We seek the pressure at which the volume per atom of In8Te6SeS (Cmm2) comes to 28.036 Å³, within 0.200 Å³. Each run is a calculation with PBE in VASP 6.6.1. Only the settings 0, 1.5, 3 and 4.5 GPa can be computed.

At 0 GPa, the calculation yields 32.590 Å³. At this stage the value is too high. Because pressure lowers the volume per atom, the search moves to 3 GPa. The result is 28.611 Å³. The direction was right, but the step was too short. At 4.5 GPa, further along, the value is 27.364 Å³. The search therefore finds no suitable setting. The target of 28.036 Å³ lies between the results of the adjacent settings 3 GPa and 4.5 GPa. Both lie outside the tolerance. The closer one is 3 GPa, which yields 28.611 Å³. Interpolating linearly between the two gives about 3.7 GPa.